## Selecting from cadmium-doped crystals by substitution energy

The target is a substitution energy of 3.19 eV, within 0.10 eV. The candidates are 11 cadmium-doped crystals. Each is calculated in turn with PBEsol in VASP 6.6.1.

The distances to the site's neighbours below are taken from earlier calculations, one per candidate.

```
candidate	crystal structure	defect	mean distance to neighbours (Å)
Na3AgO	Pm-3m	Cd-doped, cell of 35 atoms	3.3464
Al2In	CdI2 type	Cd-doped, cell of 27 atoms	3.0603
Zn3SeS2	Imm2	Cd-doped, cell of 30 atoms	2.5384
Cu3AsS4	P-43m	Cd-doped, cell of 32 atoms	2.4977
Li2Ta2PbO7	I4/mmm	Cd-doped, cell of 24 atoms	2.2005
Ti4Sb3	I-43d	Cd-doped, cell of 28 atoms	2.8629
Ga5In3N8	P3m1	Cd-doped, cell of 48 atoms	2.2182
GaInSbP	P3m1	Cd-doped, cell of 36 atoms	2.6585
MgZn3O4	P3m1	Cd-doped, cell of 32 atoms	2.1541
LiZn3SbO6	R-3c	Cd-doped, cell of 44 atoms	2.3236
ScAlN2	Cm	Cd-doped, +1.5% biaxial strain in the (10-10) plane, cell of 36 atoms	2.2621
```

We limit the rule to cadmium-doped crystals. For these, earlier results show that a larger distance to the site's neighbours mostly means a lower substitution energy. The next candidate is chosen accordingly.

The first candidate is Cd-doped Na3AgO. Its substitution energy comes out as -0.03 eV. The value falls short of the target. We pick a smaller distance to the site's neighbours. Cd-doped GaInSbP has 2.6585 Å and yields -0.01 eV. This is too low. So a crystal with a smaller distance to the site's neighbours comes next. That is Cd-doped MgZn3O4, with a distance to the site's neighbours of 2.1541 Å. It gives 3.62 eV. A straight line through the last two results puts the target at a distance to the site's neighbours of about 2.2138 Å. Among those left, Cd-doped Ga5In3N8 comes nearest, at 2.2182 Å. It gives 3.19 eV. Cd-doped Ga5In3N8 gives 3.19 eV, which meets the target. The answer is Cd-doped Ga5In3N8, after four runs.